Using GPAW 26.7.0 with PBE, formation energy is calculated candidate by candidate to find which of 12 crystals of space group Cmmm reaches −2.8478 eV/atom within 0.0900 eV/atom. As a starting point, the table below gives the mean nearest-neighbour distance of each candidate from earlier calculations.

\begin{tabular}{lr}
\hline
candidate & mean nearest-neighbour distance (Å) \\
\hline
TaBiO4 & 2.06 \\
Co2PtRh & 2.64 \\
InSbTe2O2 & 2.45 \\
Al3Rh2Ru & 2.59 \\
HfTiGe2 & 2.66 \\
AlCoCu2 & 2.54 \\
WMoSi4 & 2.61 \\
NbWO4 & 2.01 \\
ZrSiO4 & 1.87 \\
CeAlNi4 & 2.52 \\
VNi3Si8 & 2.36 \\
Ta3V & 2.72 \\
\hline
\end{tabular}

For crystals of space group Cmmm, earlier results show that a larger mean nearest-neighbour distance mostly goes with a higher formation energy. This trend guides the choice of the next candidate. The first candidate, CeAlNi4, gives a formation energy of −0.5015 eV/atom. Next is ZrSiO4, whose mean nearest-neighbour distance of 1.87 Å is smaller. Its result is −2.7955 eV/atom. This identifies the crystal sought, which concludes the search.